### Crystals that contain zinc: identification of a crystal with a specified transverse speed of sound

Which of 10 crystals that contain zinc has a transverse speed of sound of 1.85 km/s within 0.07 km/s? To answer this, the transverse speed of sound was calculated candidate by candidate using CHGNet 0.3.0 in the chgnet package. Each candidate is listed below with its mean atomic mass, which was available before the search.

```
candidate	structure	mean atomic mass (u)
ZnCd3Te4	P-43m	114
LiZnAs	half-Heusler	49
ZnS	zinc blende	49
ZnCd3Se4	P-43m	90
LiZnP	half-Heusler	34
LiZnN	half-Heusler	29
ZnGeP2	I-42d	50
TiZnNi3SiO8	R3m	32
MgZnCd2O4	R3m	47
ZnCd3S4	P-43m	66
```

Within crystals that contain zinc, earlier results link a higher mean atomic mass to a lower transverse speed of sound in most cases. The candidates were chosen on this basis.

1. The search starts with ZnCd3Te4, which gives 0.73 km/s.
2. The result is too low. The next candidate, ZnCd3S4, has a lower mean atomic mass (66 u) and gives 1.56 km/s.
3. Too low. Moving to a lower mean atomic mass, the next candidate is ZnGeP2 (50 u), which yields 1.50 km/s.
4. Against the rule of thumb, ZnGeP2 lies further from the target. Other factors than the mean atomic mass evidently matter. The search continues. Since the value falls short of the target, LiZnP was taken next because of its lower mean atomic mass of 34 u. The result is 1.88 km/s.

With this result within the tolerance, the search is complete. It required four runs.